### A target in-plane Young's modulus among single layers

This section searches 12 single layers for one with an in-plane Young's modulus of 87 N/m, to within 5 N/m. Candidates are calculated one at a time with r2SCAN in GPAW. Earlier calculations provide the mean nearest-neighbour distance of each candidate, and the table below summarises them.

```json
[
  {"candidate": "SbTeCl", "mean nearest-neighbour distance (Å)": 2.9085},
  {"candidate": "PbBr2", "mean nearest-neighbour distance (Å)": 3.0552},
  {"candidate": "Bi", "mean nearest-neighbour distance (Å)": 3.0189},
  {"candidate": "C", "mean nearest-neighbour distance (Å)": 1.4172},
  {"candidate": "Al6Te3Se2S", "mean nearest-neighbour distance (Å)": 2.5115},
  {"candidate": "Ge2Bi2S5", "mean nearest-neighbour distance (Å)": 2.7175},
  {"candidate": "PbI2", "mean nearest-neighbour distance (Å)": 3.2554},
  {"candidate": "SnBi2Te4", "mean nearest-neighbour distance (Å)": 3.1021},
  {"candidate": "NbSe2", "mean nearest-neighbour distance (Å)": 2.6050},
  {"candidate": "HfS2", "mean nearest-neighbour distance (Å)": 2.5481},
  {"candidate": "Ga6TeSe3S2", "mean nearest-neighbour distance (Å)": 2.4292},
  {"candidate": "PbCl2", "mean nearest-neighbour distance (Å)": 2.9162}
]
```

Earlier results suggest a useful rule for single layers: where the mean nearest-neighbour distance is larger, the in-plane Young's modulus is mostly lower. The search followed this rule in choosing candidates.

1. The search begins with SnBi2Te4, for which the calculation gives 77 N/m.
2. The value falls short of the target, and the search therefore moves to a smaller mean nearest-neighbour distance. For PbBr2, with a mean nearest-neighbour distance of 3.0552 Å, the result is 15 N/m.
3. With PbBr2, the result moved in the direction opposite to the one suggested by the mean nearest-neighbour distance. The rule of thumb is thus only approximate, and the search proceeds. Since the result lies below the target, the next candidate should have a smaller mean nearest-neighbour distance. This is NbSe2, with 2.6050 Å, and its calculation gives 85 N/m.

At 85 N/m, NbSe2 falls within the tolerance, and it is taken as the answer. In all, three runs were needed.